The search concerns 10 crystals that contain selenium, of which one with an electronic permittivity of 3.55 (within 0.10) is wanted. Each electronic permittivity is calculated separately with r2SCAN in the unnamed code. For each candidate, the band gap from earlier calculations is shown in the table.

| candidate | structure | band gap (eV) |
|---|---|---|
| Ag2H6SeSO10 | P1 | 2.267 |
| Ge3Se4O2 | P1 | 1.663 |
| GeSe2 | I-42d | 1.988 |
| Na2LiTaSe3S | Cm | 3.061 |
| Zn3CdSeS3 | Cm | 2.080 |
| Zn2AlAgSeS3 | Cm | 2.216 |
| Mg3ZnTe2Se2 | C2 | 2.638 |
| Zn2AlAgSe4 | I-42m | 1.661 |
| In2SeS2 | Cc | 1.935 |
| LiAlSe2 | I-42d | 3.540 |

Earlier results for crystals that contain selenium indicate that a larger band gap mostly comes with a lower electronic permittivity, and the candidates are chosen with this in mind.

1. As the first candidate, Zn2AlAgSeS3 is calculated, and its electronic permittivity comes out as 5.64.
2. Too high a value is obtained, so the search moves to a larger band gap. For Na2LiTaSe3S, with 3.061 eV, the result is 2.60.
3. With a straight line through the last two results, the target is placed at a band gap of about 2.797 eV. Of the candidates left, Mg3ZnTe2Se2 is nearest, at 2.638 eV, and the result is 5.19.

The search ends without a match. The band gap of the wanted crystal is placed between 2.638 eV and 3.061 eV by the results so far and by the rule that guided the search. None of the candidates not yet tried lies in that range. Closest was Na2LiTaSe3S, at 2.60.